For SiC (P6_3mc), the density is to be brought to 3.214 g/cm³ within 0.009 g/cm³ by choosing the biaxial strain in the (0001) plane. Runs use Tersoff in LAMMPS 22 Jul 2025. No setting other than -1.5, -0.75, 0, +0.75 and +1.5 % can be run.

First run at -0.75 %: the result is 3.257 g/cm³. +0.75 % is tried next because the value so far is too high and stretching a crystal usually lowers its density. The result is 3.172 g/cm³.

The last two runs, joined by a straight line, point to about +0.01 %. The run is made at 0 %, the nearest setting, and gives 3.215 g/cm³. That meets the target of 3.214 g/cm³ within the tolerance, so no further runs are needed.